Dependence of the Young's modulus of LaNbO4 (C2/c) on the pressure

A search was made for the pressure at which the Young's modulus of LaNbO4 (C2/c) equals 165.1 GPa to within 2.0 GPa, using PBEsol as implemented in VASP. Calculations are available only at 0, 4, 8 and 12 GPa, so the search is confined to these settings.

The value obtained at 0 GPa, the starting point, is 144.2 GPa. With the first run placed at one end of the range of settings and its result too low, the remaining candidates all lay on one side, and the following run, at 4 GPa, gave 164.9 GPa. This lies within the tolerance, and the search ended there.